The question here is the biaxial strain in its plane at which the ionisation energy of ScAlCl6 (single layer) comes to 8.47 eV, within 0.01 eV. It is answered by calculations with r2SCAN in VASP. Calculations can be done at 0, +0.75, +1.5 and +3 % and at no other setting.

The search begins at +3 %, with a result of 8.52 eV. A value that is too high at the outermost setting leaves a single direction open. The search therefore continues with +0.75 % and obtains 8.45 eV. A straight line through the last two runs reaches the target at about +1.39 %. The nearest setting available is +1.5 %, which gives 8.48 eV. With this value the target of 8.47 eV is met, and no further run is needed.

The runs discussed so far appear in the table below, in chronological order.

| strain (%) | ionisation energy (eV) |
|---|---|
| 3 | 8.52 |
| 0.75 | 8.45 |
| 1.5 | 8.48 |